This search asks which of 12 crystals of space group C2 reaches a longitudinal speed of sound of 3.573 km/s, within 0.200 km/s. The longitudinal speed of sound is computed for a single candidate at each step, with PBE in the unnamed plane-wave code. The candidates and their mean atomic mass, which is known in advance, are as follows.

| candidate | mean atomic mass (u) |
|---|---|
| Sc2B2S5O | 28.8 |
| Ga3In2Sb5 | 104.8 |
| Ga3In2As5 | 81.3 |
| Hf3GeO8 | 61.3 |
| Ga6Sb2AsP3 | 69.1 |
| MgZn3Cd2O6 | 45.1 |
| ZnHg2Se3 | 117.2 |
| Cd2Sn2As3P | 89.7 |
| Nb2ZnCdO7 | 43.2 |
| Sc2TaNbO8 | 41.0 |
| ScInSi2O7 | 29.8 |
| YScSi2O7 | 27.5 |

We let earlier results for crystals of space group C2 guide the choice. In those, the ones with a higher mean atomic mass mostly have a lower longitudinal speed of sound.

1. For ZnHg2Se3, the first candidate, we obtain 1.940 km/s.
2. Too low. We move to Cd2Sn2As3P, whose mean atomic mass is lower at 89.7 u, and get 3.949 km/s.
3. A straight line through the last two results puts the target at a mean atomic mass of about 94.8 u. Of the crystals left, Ga3In2Sb5 comes nearest, at 104.8 u, and gives 3.705 km/s.

That lies close enough to 3.573 km/s, so this is the crystal the search was meant to find.